# Finding a suitable minimum direct gap among crystals that contain selenium

Among 12 crystals that contain selenium, we look for one with a minimum direct gap of 1.32 eV, within 0.07 eV. The minimum direct gap is calculated with r2SCAN0 using VASP, for one candidate after another. These calculations start from structures that had been relaxed with PBEsol, not with the method used for the values themselves. The mean atomic mass is already known for every candidate and is listed in the table below.

| candidate | mean atomic mass (u) |
|---|---|
| CdPb2Se2S (Immm) | 119 |
| CdHgTeSe (R3m) | 130 |
| MgTiSe3 (R-3) | 62 |
| MgPb2Se2S (Immm) | 105 |
| MgHgTeSe (R3m) | 108 |
| SnPb4Te4Se (R3m) | 154 |
| Mg5SeS4 (R3m) | 33 |
| MgPbTeSe (R3m) | 110 |
| ZrSe2 (Pca2_1) | 83 |
| ZnCd2Hg2Se5 (Imm2) | 109 |
| VTl3Se4 (I-43m) | 122 |
| Mg2ZnCdSe4 (R-3m) | 68 |

Since earlier results for crystals that contain selenium show that a higher mean atomic mass mostly goes with a smaller minimum direct gap, we can use the mean atomic mass to guide the choice. First we calculate ZnCd2Hg2Se5 and obtain 1.72 eV. Too high. VTl3Se4, with a higher mean atomic mass of 122 u, comes next. It yields 3.11 eV. With VTl3Se4, the value moved away from the target rather than towards it. The mean atomic mass alone does not decide the outcome, so the search goes on. Since the result is too high, we go to a higher mean atomic mass: SnPb4Te4Se, at 154 u, gives 1.35 eV. This matches the target within the tolerance, so this crystal is the one we were looking for.